At which strain along [100] under uniaxial stress does the transverse strain of MgCd3Se4 (Amm2) come to 1.1 %, within 0.1 %? I settle this with MACE-MPA-0+D3(BJ) calculations in MACE 0.3.16. The protocol allows runs at -3, -1.5, +1.5 and +3 % and at no other settings.

I begin with a run at +1.5 % and obtain -0.6 %. The last run left the value too low. Given that a crystal that is stretched in one direction usually shrinks across it, the next setting should be -1.5 %. With it I get 0.5 %. I estimate the target at about -3.1 % with a straight line through the previous two runs. Running at -3 %, the nearest setting, I obtain 1.1 %. This is close enough to 1.1 %, so no further run is needed.